One candidate at a time, G0W0@PBE calculations in VASP 6.6.1 give the band gap of 12 crystals that contain sulfur, until one reaches 2.17 eV within 0.05 eV. Structural relaxation preceded these calculations and was done with r2SCAN+D3(BJ).

The table lists the known mean atomic mass of every candidate.

| candidate | structure | mean atomic mass (u) |
|---|---|---|
| GaS | P-6m2 | 50.9 |
| CuBiSCl2 | Cmcm | 75.1 |
| BiSbS3 | R3m | 85.4 |
| WMoSe3S | P2_1/m | 91.5 |
| Al4Se3S | P3m1 | 47.1 |
| Zr2HfSe3S3 | P3m1 | 77.1 |
| WMoSeS3 | Cm | 75.8 |
| Mo2TeSe2S | Pm | 84.9 |
| SnSeS | P6_3mc | 76.6 |
| Ga2SeS | P-3m1 | 62.6 |
| W2Se3S | Cm | 106.1 |
| Al4TeSeS2 | P3m1 | 47.3 |

Earlier results for crystals that contain sulfur show that those with a higher mean atomic mass mostly have a smaller band gap, which guides the choice.

1. The search begins with Mo2TeSe2S, at 0.98 eV.
2. Since the value falls short of the target, Al4Se3S follows, with a lower mean atomic mass (47.1 u) and a result of 2.20 eV.

This crystal satisfies the target within tolerance and is the one sought.